# Dependence of the in-plane stress of W3MoSi7Ge (Amm2) on biaxial strain in the (010) plane

For W3MoSi7Ge (Amm2), the biaxial strain in the (010) plane is adjusted until the calculated in-plane stress lies within 1.0 GPa of -15.5 GPa. All runs use PET-OMat-S in UPET 0.3.1. Runs can be performed at -3, -1.5, +1.5 and +3 %, and at no other setting.

Starting at -1.5 %, the result is -7.0 GPa. Present result: too high. Relevant relation: more stretching needs more tensile stress. Next setting: -3 %. Result at -3 %: -15.2 GPa. The tolerance is met, and no further runs are needed. The search took two runs.